For MnFeCo2 (P2/m), the question is which strain along [100] under uniaxial stress gives a maximum atomic spin moment of 2.70 μB, with a tolerance of 0.01 μB. The runs use PBE in VASP 6.6.1. Calculations are available only at 0, +1, +2 and +3 %.

A first run at +1 % yields 2.66 μB.

That is too low. To find out which way the value moves, a second run is made at 0 %, and it gives 2.62 μB.

By a linear estimate from the last two runs, the target lies at about +2.0 %. The closest setting that can be used is +2 %, and it gives 2.70 μB.

With 2.70 μB at +2 %, the target is met. The search needed three runs.